Sought: which of 12 films that contain silicon has a work function of 4.332 eV, within 0.070 eV. The work function is calculated with PBEsol in GPAW 26.7.0, one candidate at a time.

Earlier calculations give the following values of mean nearest-neighbour distance for the candidates.

\begin{tabular}{lrrr}
\hline
candidate & crystal structure & film & mean nearest-neighbour distance (Å) \\
\hline
NiPdSi2(010) & P2\_1/m & 10.2 Å & 2.2944 \\
HfTiSi2Ge2(110) & F222 & 6.5 Å & 2.5025 \\
MoSiGe(100) & Pnma & 9.3 Å & 2.5154 \\
PtSi(100) & Pnma & 11.2 Å & 2.3957 \\
NiSi(010) & Pmmn & 4.9 Å & 2.3033 \\
Ba6SiGe3Pb2(010) & – & 8 Å, Pb at the surface & 3.0021 \\
HfMoSi(001) & Pnma & 12.2 Å & 2.5644 \\
Ti2SiGe(010) & P-6m2 & 7.0 Å & 2.4430 \\
TaWSi4(100) & C2/m & 4.0 Å & 2.5270 \\
NbSiAs(100) & P4/nmm & 7.0 Å & 2.5585 \\
BaAlSi(11-20) & P-6m2 & 10.7 Å & 2.7947 \\
TaSi2C3(11-20) & P3m1 & 4.2 Å & 1.7727 \\
\hline
\end{tabular}

Earlier results for films that contain silicon show that those with a larger mean nearest-neighbour distance mostly have a smaller work function. This was used to guide the choice.

First candidate: NbSiAs(100). Result: 4.539 eV. To bring the result down, HfMoSi(001) is calculated next, with a larger mean nearest-neighbour distance of 2.5644 Å. It gives 4.346 eV. This crystal is the one sought, and the search ends.